At which pressure does the longitudinal speed of sound of BaS (rock salt) come to 4.427 km/s, within 0.007 km/s? We answer this with PBEsol calculations in VASP. The workflow supports runs at 0, 0.5, 1 and 1.5 GPa and at no other settings.

Our first run is at 0 GPa and gives 4.283 km/s. A first run at the outermost setting gave a value that was too low. The only way to go from there is toward the other end, so we tried 0.5 GPa next and got 4.335 km/s. From a straight line through the two latest points, the target should lie near 1.38 GPa. At 1.5 GPa, the nearest available setting, we get 4.427 km/s. This is close enough to the target of 4.427 km/s, and the search ends after three runs.